Crystals of three elements: picking one by its minimum direct gap

We have 12 crystals of three elements and want one whose minimum direct gap is 4.19 eV, give or take 0.10 eV. We calculate the minimum direct gap for one candidate after another with PBEsol+D3(BJ) in SIESTA 5.4.2.

Here is the formation energy for each candidate, taken from earlier calculations.

| candidate | structure | formation energy (eV/atom) |
|---|---|---|
| Ga2TeSe | P-6m2 | −0.374 |
| CdSnO2 | P2_1/m | −1.163 |
| CsPbF3 | cubic perovskite | −2.656 |
| In7As3P4 | Cm | −0.132 |
| Ca2BrCl3 | P-6m2 | −2.356 |
| ZnCd4Se5 | I-4m2 | −0.479 |
| Zn2SeS | P3m1 | −0.672 |
| MgSiO3 | R-3c | −2.733 |
| CaSi6N8 | Imm2 | −1.424 |
| Ga2TeSe | P-3m1 | −0.374 |
| Mg2SeS | P3m1 | −1.350 |
| Li3SbO4 | P-43m | −1.362 |

If we look at earlier results for crystals of three elements, a higher formation energy mostly comes with a smaller minimum direct gap. We choose the next candidate with that in mind.

1. Our first calculation, for In7As3P4, gives a minimum direct gap of 0.38 eV.
2. The result is below the target, so we go for a lower formation energy. With Ca2BrCl3, at −2.356 eV/atom, we get 4.17 eV.

That is the one we want, so we stop the search after two runs.